### Screening crystals of space group C2/m by formation energy

Among 10 crystals of space group C2/m, we look for one with a formation energy of -1.94 eV/atom, to within 0.06 eV/atom. Each candidate is calculated in turn, with PET-MAD-S 1.6 in UPET.

We start from known values. Earlier calculations give the following mean nearest-neighbour distances:

```
candidate    mean nearest-neighbour distance (Å)
Y2ScAlGa4N8                                2.108
Zr2CN                                      2.311
K2SiPbTe4                                  3.042
Ti3CN2                                     2.114
TaMo5N6                                    2.175
Ba4ScNbSe8                                 2.768
Sc4AlN5                                    2.163
SnPb3Se4                                   3.057
ZrTi4N5                                    2.105
GaIn2Sb2P                                  2.628
```

We can use a trend from earlier results. For crystals of space group C2/m, the formation energy is mostly higher where the mean nearest-neighbour distance is larger. We begin with GaIn2Sb2P, which gives 0.00 eV/atom. Above the target, so we choose ZrTi4N5, whose mean nearest-neighbour distance of 2.105 Å is smaller, and obtain -1.96 eV/atom. That is within the tolerance, so the search is over.